Candidates among crystals of three elements for a chosen mean nearest-neighbour distance

Which of 10 crystals of three elements has a mean nearest-neighbour distance of 2.6384 Å, to within 0.0300 Å? Each candidate is calculated in turn with PBE in SIESTA 5.4.2. The table below gives the known mean atomic mass of every candidate.

| candidate | mean atomic mass (u) |
|---|---|
| SiGe3Sn4 (P3m1) | 90.1 |
| Li3AsO4 (I4/mmm) | 20.0 |
| La2PS (P4/mmm) | 85.2 |
| Mo3SiC4 (P-43m) | 45.5 |
| NiAgO4 (Amm2) | 38.4 |
| MgSnO3 (R32) | 38.2 |
| PtRhMo2 (P4mm) | 122.5 |
| HfVO4 (Cmmm) | 48.9 |
| TiZnRh2 (P4/mmm) | 79.8 |
| Sr2ZrO4 (I4/mmm) | 47.2 |

In earlier results for crystals of three elements, those with a higher mean atomic mass have mostly had a larger mean nearest-neighbour distance. This trend, which holds for crystals of three elements, is used to guide the choice. The first candidate is Li3AsO4, with a mean nearest-neighbour distance of 1.9463 Å. Since this lies below the target, the next candidate is La2PS, with a higher mean atomic mass of 85.2 u. It gives 2.9872 Å. Since this lies above the target, the next candidate is HfVO4, with a lower mean atomic mass of 48.9 u. It gives 1.9739 Å. On a linear estimate, the target corresponds to a mean atomic mass near 72.7 u. Among the remaining crystals TiZnRh2 is closest, at 79.8 u, and its result is 2.6472 Å. With this result the crystal sought has been found, and the search ends.